We require a crystal, from 12 crystals of three elements, whose band gap is 4.749 eV (tolerance 0.200 eV). Each candidate is calculated in turn with GPAW at the HSE06@PBE level. The geometries used here are those obtained from an earlier relaxation with r2SCAN. The mean atomic mass of each candidate is already known and is listed below.

\begin{tabular}{lr}
\hline
candidate & mean atomic mass (u) \\
\hline
YAg3Br6 (Fm-3m) & 89.19 \\
SrSO3 (P2\_1/m) & 33.54 \\
YTlSe2 (I4/mcm) & 112.81 \\
NaSbN2 (R-3m) & 43.19 \\
AlInSe3 (R-3) & 75.74 \\
LiSbSe2 (Pmmn) & 71.66 \\
BaNa2S2 (P-3m1) & 49.49 \\
Ca3WO6 (R-3) & 40.01 \\
CaZnO2 (R3m) & 34.36 \\
Zn4SeS3 (P-43m) & 54.58 \\
CaSnO3 (R-3) & 41.36 \\
Ca3SnSe4 (Pmmm) & 69.35 \\
\hline
\end{tabular}

Among crystals of three elements, a higher mean atomic mass has generally gone with a smaller band gap in earlier results, and the search is steered accordingly.

We began with LiSbSe2, which gives 0.565 eV.

The value falls short of the target. We therefore moved to SrSO3, whose mean atomic mass is lower at 33.54 u, and obtained 5.967 eV.

The last two results, joined by a straight line, point to a mean atomic mass of about 42.13 u. CaSnO3, with 41.36 u, is the closest remaining candidate and gives 4.738 eV.

That identifies the crystal sought. The search is complete after three runs.